Screening crystals of space group R3m that contain selenium by transverse speed of sound

This search covers 9 crystals of space group R3m that contain selenium. The target is a transverse speed of sound of 1.8 km/s, within 0.1 km/s. We run PET-OMat-S+D3(BJ) in UPET 0.3.1 for one candidate at a time. We already know the mean atomic mass of all candidates. The table gives it.

| candidate | mean atomic mass (u) |
|---|---|
| Zn3CdSeS3 | 60.5 |
| MgZn4Se4S | 63.4 |
| TaCu3SeS3 | 68.3 |
| Hg2TeSe | 151.9 |
| Zn3HgSeS3 | 71.5 |
| Zn2TeSe | 84.3 |
| Cd2TeSe | 107.8 |
| Zn3BeSeS3 | 47.5 |
| Cd3HgSe3S | 100.8 |

Which candidate comes next? For crystals of space group R3m that contain selenium, earlier results help. A higher mean atomic mass there mostly means a lower transverse speed of sound.

The search begins with MgZn4Se4S, which gives 2.3 km/s. The result is too high. Next comes a crystal with a higher mean atomic mass. We take Zn2TeSe (84.3 u) and get 2.0 km/s. We draw a straight line through the last two results. It points to a mean atomic mass of about 98.2 u. The closest remaining crystal is Cd3HgSe3S (100.8 u). Its result is 1.5 km/s. We made three runs toward the target of 1.8 km/s. None of them found the wanted crystal. By the search rule and these results, its mean atomic mass should be between 84.3 u and 100.8 u. There is no untried candidate in this range. The closest was Zn2TeSe, with 2.0 km/s.